Question: which of 14 crystals that contain lanthanum has a formation energy of -1.533 eV/atom, within 0.100 eV/atom? Method: PBE in Quantum ESPRESSO, one candidate per run.

Below is the volume per atom for every candidate. These values were calculated earlier.

```json
[
  {"candidate": "LaSc2AlO6", "structure": "P3m1", "volume per atom (Å³)": 12.04},
  {"candidate": "LaScAlBiO6", "structure": "R3", "volume per atom (Å³)": 13.40},
  {"candidate": "LaY4P5", "structure": "R-3m", "volume per atom (Å³)": 23.70},
  {"candidate": "LaLuS3", "structure": "P2_1/m", "volume per atom (Å³)": 24.69},
  {"candidate": "LaP", "structure": "rock salt", "volume per atom (Å³)": 27.70},
  {"candidate": "La2TiBiO6", "structure": "P4/mmm", "volume per atom (Å³)": 15.08},
  {"candidate": "LaGa6", "structure": "Pm-3m", "volume per atom (Å³)": 29.67},
  {"candidate": "LaTe", "structure": "rock salt", "volume per atom (Å³)": 34.07},
  {"candidate": "LaTiAl2O6", "structure": "P4/mmm", "volume per atom (Å³)": 10.27},
  {"candidate": "LaAlO3", "structure": "P6_3/mmc", "volume per atom (Å³)": 13.85},
  {"candidate": "LaScCu2O4", "structure": "C2/m", "volume per atom (Å³)": 15.64},
  {"candidate": "LaCu2Ge2", "structure": "I4/mmm", "volume per atom (Å³)": 18.39},
  {"candidate": "La4S5O", "structure": "Cm", "volume per atom (Å³)": 25.83},
  {"candidate": "BaLiLaHf3O9", "structure": "P3m1", "volume per atom (Å³)": 14.41}
]
```

Earlier results for crystals that contain lanthanum show that a larger volume per atom mostly goes with a higher formation energy. This guides the choice of candidates. The search starts with La2TiBiO6. The result is -2.315 eV/atom. This is too low. A crystal with a larger volume per atom is next: LaY4P5, with 23.70 Å³. It gives -1.644 eV/atom. A linear estimate from the last two results gives a volume per atom of about 25.13 Å³. The closest remaining candidate is LaLuS3, at 24.69 Å³. The result is -2.042 eV/atom. The result for LaLuS3 moved away from the target, against the rule of thumb. The volume per atom is not all that counts. Since we are below the target, we move to a larger volume per atom. LaP, at 27.70 Å³, gives -1.600 eV/atom. The crystal meets the target. No further candidates are needed.